Biaxial strain in the (0001) plane required for a target volume per atom in Al5GaAs2N4 (P3m1)

The aim is the biaxial strain in the (0001) plane at which Al5GaAs2N4 (P3m1) has a volume per atom of 14.96 Å³, within 0.04 Å³. Runs with PBE in VASP are used to find it. Runs are available only at -1.5, 0, +1.5 and +3 %.

The run at 0 % comes first and gives 14.37 Å³. It is known that stretching a crystal usually gives it more volume. The value so far being too low, +1.5 % was chosen next and gave 14.66 Å³. A straight line through the last two runs reaches the target at about +3.1 %. The nearest available setting, +3 %, gives 14.94 Å³. The target of 14.96 Å³ is met within the tolerance, and the search is complete.